Selecting from crystals that contain barium a crystal of given minimum direct gap

Which of 10 crystals that contain barium has a minimum direct gap of 2.54 eV, within 0.09 eV? Calculations with HSE06 in VASP answer this, one candidate at a time. The mean nearest-neighbour distance of each candidate is already known from earlier calculations and is listed in the following table.

| candidate | mean nearest-neighbour distance (Å) |
|---|---|
| BaSrTe2 (R-3m) | 3.408 |
| BaNbNO2 (P4mm) | 2.089 |
| BaS2 (Immm) | 2.460 |
| Ba2HfTiO6 (P4mm) | 2.133 |
| Ba2ScTaO6 (Fm-3m) | 2.190 |
| Ba4BiPO (I4mm) | 2.893 |
| BaCaSnO4 (Cmc2_1) | 2.161 |
| Ba2TiSnO6 (Fm-3m) | 2.163 |
| BaSe (CsCl type) | 3.435 |
| Ba2HfTiO6 (P4/mmm) | 2.167 |

Earlier results for crystals that contain barium show that those with a larger mean nearest-neighbour distance mostly have a smaller minimum direct gap. This guides the choice among the candidates.

For the first candidate, Ba2HfTiO6 (P4/mmm), the minimum direct gap is found to be 3.45 eV. Since the result exceeds the target, we turn to a larger mean nearest-neighbour distance and take BaS2, with 2.460 Å, which gives 2.54 eV. This meets the target 2.54 eV within the tolerance, and the search among the crystals concludes after two runs.